Setting the band gap of ZnS (zinc blende) by pressure

The band gap of ZnS (zinc blende) depends on the pressure. Target: 2.53 eV, tolerance 0.02 eV. Each run is a PBEsol calculation in VASP. The calculations cover 0, 2.5, 5, 7.5 and 10 GPa. No other settings are available.

First run, at 0 GPa: 2.09 eV. Too low on the first run, which used an end setting. The remaining settings all lie on one side. Next: 5 GPa. Result: 2.33 eV. A straight line through the last two runs reaches the target at about 9.2 GPa. The nearest available setting is 10 GPa. It gives 2.54 eV. This is within the tolerance. The search ends after three runs.